Among 10 crystals that contain antimony, one with a minimum direct gap of 3.26 eV (tolerance 0.10 eV) is sought. The minimum direct gap is calculated candidate by candidate using HSE06@PBE in GPAW. Before these calculations, the structures had been relaxed using PBE. The table below gives the known mean atomic mass of every candidate.

\begin{tabular}{lr}
\hline
candidate & mean atomic mass (u) \\
\hline
Li2AgSb (Cmcm) & 60.9 \\
TaSbO5 (Cmmm) & 54.7 \\
Ta3SbO10 (Pmm2) & 58.9 \\
Al2InSb3 (Imm2) & 89.0 \\
TaSbO5 (Pm) & 54.7 \\
Sr2NbSbO6 (Pmm2) & 48.6 \\
Sr2YSbO6 (I4/m) & 48.2 \\
Cs3SbAsI9 (P3m1) & 124.1 \\
Bi2Sb2Te5Se (Pm) & 137.8 \\
PbSbAsO6 (P312) & 55.5 \\
\hline
\end{tabular}

For crystals that contain antimony, previous results suggest that the minimum direct gap is mostly smaller when the mean atomic mass is higher, and the candidates are chosen with this in mind.

1. The search starts with TaSbO5 (Pm), which gives 3.37 eV.
2. The result exceeds the target, so a crystal with a higher mean atomic mass is needed. PbSbAsO6, with 55.5 u, gives 3.58 eV.
3. Against expectation, the value for PbSbAsO6 is further from the target, so the mean atomic mass is only part of the picture. As the result is too high, the search moves to a higher mean atomic mass, choosing Li2AgSb (60.9 u). This gives 0.58 eV.
4. As the result is too low, the search moves to a lower mean atomic mass, choosing Ta3SbO10 (58.9 u). This gives 3.23 eV.

That matches the target of 3.26 eV, and the search stops after four runs.